We wish to know the biaxial strain in the (001) plane at which the strain normal to the plane of Fe2Ni (C2/m) comes to -1.133 %, give or take 0.100 %. Calculations with PBEsol, carried out in the unnamed code, will settle the question. Runs are available at -1, -0.5, +0.5 and +1 % only, so the answer must be sought among these settings.

At -1 % the calculation gives 1.077 %. As the current value is too high and a crystal that is stretched in a plane usually gets thinner across it, the search moves to -0.5 %. This gives 0.544 %. From a linear estimate, about +1.07 % should hit the target. The closest available setting is +1 %, and its result is -1.161 %. That result is close enough to the target of -1.133 %, and the search ends after three runs.

The table that follows lists each run in turn, in the order in which it was made.

<table>
<tr><th>strain (%)</th><th>normal strain (%)</th></tr>
<tr><td>-1</td><td>1.077</td></tr>
<tr><td>-0.5</td><td>0.544</td></tr>
<tr><td>1</td><td>-1.161</td></tr>
</table>